Goal for YAlO3 (R-3c): find the biaxial strain in the (0001) plane at which its in-plane stress reaches -9.512 GPa, within 0.900 GPa. We calculate this with PBE in VASP. The available settings are limited to -2, -1, +1 and +2 %, and the answer must be sought among these.

We started at -1 % and got -4.895 GPa. The value so far is too high. Since more stretching needs more tensile stress, the next run uses -2 %, which gives -10.110 GPa. This falls within the tolerance of the target, and the search ends after two runs. If we interpolate between the runs, the exact value of -9.512 GPa falls at about -1.89 %.